Exercise: choosing from point defects in crystals that contain nitrogen by substitution energy

The target was a substitution energy of −1.77 eV, with a tolerance of 0.30 eV, and the candidates were 11 point defects in crystals that contain nitrogen. Each run used r2SCAN in VASP 6.6.1 and covered a single candidate.

Earlier calculations had given the change in volume per atom for every candidate. These values are collected in the following table.

| candidate | crystal structure | defect | change in volume (%) |
|---|---|---|---|
| Ga2InN3 | P6_3mc | Al-doped, cell of 36 atoms | −0.464 |
| NbN | NiAs type | In-doped, cell of 36 atoms | 1.154 |
| Si3N4 | P31c | Zn-doped, cell of 28 atoms | 2.696 |
| AlBN2 | Pm | C-doped, cell of 32 atoms | 1.959 |
| SiGe2Sn3N8 | Imm2 | Al-doped, cell of 28 atoms | −0.372 |
| Sc5InN6 | Cmmm | Mn-doped, cell of 24 atoms | −1.347 |
| Ga4PN3 | P3m1 | Mg-doped, cell of 32 atoms | 0.251 |
| TiTaCN | R3m | Se-doped, cell of 28 atoms | 5.254 |
| Ta4N5 | I4/m | As-doped, cell of 36 atoms | 3.835 |
| Al3Ga3PN5 | P3m1 | Zn-doped, cell of 36 atoms | 0.422 |
| Zr3TiN4 | P4/mmm | C-doped, cell of 32 atoms | 0.556 |

The choice was guided by earlier results for point defects in crystals that contain nitrogen: among them, a larger change in volume per atom mostly came with a higher substitution energy. The search started with C-doped Zr3TiN4. Its substitution energy was 1.57 eV. Since the last result was too high, a candidate with a smaller change in volume per atom was taken. For Al-doped Ga2InN3 (−0.464 %), −1.87 eV was obtained. This crystal fell within the tolerance, so the search was complete after two runs.